The target is an elastic constant C13 of 122.5 GPa, within 3.0 GPa, and the candidates are 12 crystals that contain palladium. Calculations with PET-OMAD-S in UPET 0.3.1 are run for one candidate after another.

The following table gives the volume per atom of the candidates, as obtained in earlier calculations.

| candidate | structure | volume per atom (Å³) |
|---|---|---|
| Mg2Pd3O8 | P6_3mc | 11.073 |
| AuPd4 | R-3m | 15.015 |
| PdMoGe | P-62m | 14.842 |
| SrPd2P2 | I4/mmm | 17.152 |
| KNaPdH4 | I-4m2 | 15.701 |
| PdWGe | P4/nmm | 15.714 |
| CuAgPdBi | P3m1 | 18.398 |
| Y4Pd4SiBi | P4/m | 20.988 |
| SrCuPdGe2 | I-4m2 | 18.729 |
| Cu2AuPdSn2 | I4mm | 16.966 |
| LuPd2Si2 | I4/mmm | 16.305 |
| MgAuPd6 | P4/mmm | 14.998 |

Earlier results for crystals that contain palladium show that those with a larger volume per atom mostly have a lower elastic constant C13. The next candidate is chosen with this in mind.

For the first candidate, CuAgPdBi, the calculation gives 96.7 GPa. Since the value is too low, a candidate with a smaller volume per atom is chosen next. This is SrPd2P2, whose volume per atom is 17.152 Å³, and its result is 86.6 GPa. The value for SrPd2P2 went in the wrong direction, despite what the volume per atom suggested. The volume per atom alone does not fix the result, so the search carries on. To bring the value up, the next candidate should have a smaller volume per atom. The choice is AuPd4, at 15.015 Å³, which gives 143.4 GPa. The last two results, joined by a straight line, meet the target at a volume per atom of about 15.801 Å³. Of the remaining crystals, PdWGe (15.714 Å³) is closest. It gives 127.9 GPa. The last result exceeds the target, so LuPd2Si2 is calculated next, with a larger volume per atom of 16.305 Å³. It gives 123.0 GPa. With this result inside the tolerance, the crystal is identified, and the workflow stops after five runs.